Which of 11 crystals of space group R3m has a maximum zone-centre phonon frequency without LO shift of 158 cm⁻¹, within 20 cm⁻¹? The maximum zone-centre phonon frequency without LO shift is calculated for one candidate at a time with PBE+D3 in CP2K.

The volume per atom of each candidate is known from earlier calculations and is listed in the table below.

| candidate | volume per atom (Å³) |
|---|---|
| BiSbTe3 | 33.9 |
| Cd2SeS | 27.2 |
| Al2PN | 15.0 |
| HgPbSe2 | 32.3 |
| In2SbAs | 32.5 |
| Al2SbP | 24.8 |
| In2AsP | 27.6 |
| BiSb3S6 | 24.9 |
| Ga2SbAs | 26.6 |
| Al2SbAs | 26.3 |
| GaBP2 | 15.9 |

Earlier results for crystals of space group R3m show that those with a larger volume per atom mostly have a lower maximum zone-centre phonon frequency without LO shift. This guides the choice of the next candidate. Candidate 1 is Al2SbP, giving 412 cm⁻¹. Because the last result exceeds the target, In2SbAs is taken next for its larger volume per atom of 32.5 Å³. Its result is 201 cm⁻¹. The result lies above the target, which points to a larger volume per atom. The next candidate is BiSbTe3, with 33.9 Å³, and it gives 157 cm⁻¹. That is within the tolerance, so this is the crystal the search was meant to find.